Target: an elastic constant C11 of 313.0 GPa within 10.0 GPa, among 11 crystals that contain aluminium. Each candidate is calculated in turn with MACE-MPA-0 in MACE 0.3.16.

Earlier calculations give the following values of formation energy for the candidates:

```
candidate,structure,formation energy (eV/atom)
TaAl5Rh4,P4/mmm,-0.92
Al2InAsP2,P3m1,-0.44
Y2ScAlO6,P4/mmm,-3.23
ZnAlAsSe,R3m,-0.60
Al2Ga6As7P,P3m1,-0.39
ScAlIn2O6,P4/mmm,-1.98
AlGa2In2P5,R3m,-0.36
Al5In2,R-3m,0.14
Nb3Al,R-3m,-0.15
AlGa2In3Sb6,P3m1,-0.13
Al2PN,R3m,-0.78
```

In earlier results for crystals that contain aluminium, the elastic constant C11 is mostly lower where the formation energy is higher. Candidates are chosen accordingly.

The search starts with AlGa2In3Sb6, whose elastic constant C11 comes out as 77.3 GPa. Too low. Next is ScAlIn2O6, whose formation energy is lower at −1.98 eV/atom, giving 213.5 GPa. Too low, hence a lower formation energy. Y2ScAlO6, at −3.23 eV/atom, gives 315.8 GPa. The result is within the tolerance, and this crystal is the one sought.